Finding the share of Ni replaced by Au that gives NiSi (Pnma) a chosen density of states near the Fermi level

In this example we want to find the share of Ni replaced by Au at which the density of states near the Fermi level of NiSi (Pnma) comes to 0.287 states/eV per atom, within 0.004 states/eV per atom. We answer this with calculations using rev-vdW-DF2 in CP2K 2026.2. The structures used here were not relaxed with the same method but had been relaxed beforehand with PBE. Only 0, 6.25, 12.5 and 25 % are available as settings for the runs, and any answer must be chosen from among them.

To get started, we calculate at 12.5 % and obtain 0.327 states/eV per atom.

So far the result is too high. With only one point we do not know which way the setting should move, so a second run at 0 % follows, giving 0.289 states/eV per atom.

The result lies within the tolerance, which means the search is finished. Reaching 0.287 states/eV per atom took two runs.